At what share of Au replaced by Ag is the density of Au (fcc) equal to 12.436 g/cm³, within 0.400 g/cm³? We answer with PET-MAD-S 1.6 runs in UPET. The available settings are limited to 0, 25, 50, 75 and 100 %.

At 100 %, the first run gives 10.257 g/cm³. Since the first run sat at the end of the range and came out too low, the search can move in one direction only. Step: 75 %, giving 12.293 g/cm³. This lies within the tolerance, so the search ends after two runs.